The aim here is to find the biaxial strain in the (001) plane at which TiCrCo4 (F-43m) has a maximum atomic spin moment of 2.388 μB, give or take 0.008 μB. Each run uses PBE in GPAW. For this, the options are -2.25, -1.5, -0.75 and 0 %, with nothing outside that list.

The first run, at 0 %, gives 2.451 μB. Run one used an extreme setting, and its value was too high. That leaves settings on one side only, and -0.75 % comes next, giving 2.384 μB. That is within tolerance of the target, so the search stops here after two runs. Interpolated between the runs, the precise target of 2.388 μB corresponds to about -0.705 %.